# Share of O replaced by N and the density of states near the Fermi level of SrLaCuO4 (I4mm)

I wanted to know at which share of O replaced by N the density of states near the Fermi level of SrLaCuO4 (I4mm) reaches 0.277 states/eV per atom, within 0.010 states/eV per atom. I answered this with calculations using PBE in SIESTA 5.4.2. All calculations start from structures that I relaxed earlier with PBEsol. My runs can be set up at 0, 5, 12.5 and 25 % and nowhere else.

At 5 %, the first run gives 0.301 states/eV per atom. The value is too high. With a single run the direction is not yet clear, so I tried 0 % next, which gives 0.247 states/eV per atom. No available setting meets the target. The results for the neighbouring settings 0 % and 5 % enclose 0.277 states/eV per atom, yet both fall outside the tolerance. I list 5 % as the closest, with 0.301 states/eV per atom, and linear interpolation between the two gives about 2.8 %.